### Picking out one of the crystals that contain strontium by its band gap

Goal: find a crystal among 10 crystals that contain strontium with a band gap of 3.771 eV ± 0.100 eV. Each candidate gets its own PBE run in Quantum ESPRESSO 7.5.

For each candidate, the formation energy from earlier calculations is as follows.

```
candidate        structure  formation energy (eV/atom)
SrHfAl6O12              C2                     -2.9276
SrCaZrFeO6           F-43m                     -2.5780
SrMg2          cubic Laves                     -0.1048
Sr2Cd5Ni5            P-6m2                     -0.0558
KSrIn3P4             P-43m                     -0.1272
Sr4SeO3              Pm-3m                     -2.2515
Sr3SnO               Pm-3m                     -1.5117
Sr4Zr2SnPbO12         P4/m                     -2.6154
Ba2SrHf3O9          P4/mmm                     -3.3622
BaSrZrTiO6            Pmmm                     -3.1814
```

Past results on crystals that contain strontium point one way. A higher formation energy usually comes with a smaller band gap, and that helps decide what to try.

Candidate 1 is KSrIn3P4, with a band gap of 0.316 eV. That's too low, so next is a crystal with a lower formation energy: BaSrZrTiO6, at -3.1814 eV/atom. It gives 2.276 eV. The result is below the target, so the next candidate should have a lower formation energy. Ba2SrHf3O9 has -3.3622 eV/atom and comes out at 3.724 eV. That matches the target of 3.771 eV, and the search is done after three runs.